Using MACE 0.3.16 with MACE-MPA-0, the bulk modulus was computed candidate by candidate to find which of 12 crystals that contain ruthenium comes to 228 GPa within 5 GPa.

The formation energy of each candidate, known from earlier calculations, is listed in the following table.

| candidate | formation energy (eV/atom) |
|---|---|
| Co5Ru3 (P3m1) | 0.1229 |
| Ba2AlRuO6 (Fm-3m) | -2.3613 |
| Co3Ni2Ru5 (Cmmm) | 0.1845 |
| NiPtRu2 (P4mm) | 0.0303 |
| Ni2PdRuGe4 (Pm) | -0.3185 |
| Ba2HfRuO6 (P4/mmm) | -2.6958 |
| IrRuSi2 (Pmn2_1) | -0.6778 |
| TiTaRuW (F-43m) | -0.1173 |
| Co5Ru3Si8 (Cm) | -0.5219 |
| ZrRuPb2O6 (Fm-3m) | -1.8455 |
| Al2CuRu (P4/mmm) | -0.5309 |
| BaSrZrRuO6 (F-43m) | -2.6510 |

For crystals that contain ruthenium, earlier results indicate that the bulk modulus is mostly higher where the formation energy is higher. This relation was used to choose candidates.

For ZrRuPb2O6, the first candidate, the result is 162 GPa. Since the value falls short, a candidate with a higher formation energy comes next. That is Ni2PdRuGe4 (-0.3185 eV/atom), which gives 127 GPa. Contrary to the rule of thumb, the value for Ni2PdRuGe4 lies further from the target, which indicates that the formation energy alone does not decide the outcome. Since the value is below the target, the next choice is Co3Ni2Ru5, whose formation energy is higher at 0.1845 eV/atom. The result is 261 GPa. The linear estimate based on the last two results is a formation energy of about 0.0606 eV/atom. Of the candidates not yet calculated, NiPtRu2 (0.0303 eV/atom) lies nearest and yields 229 GPa. Because this result lies within the tolerance, this crystal is the one sought, identified after four runs.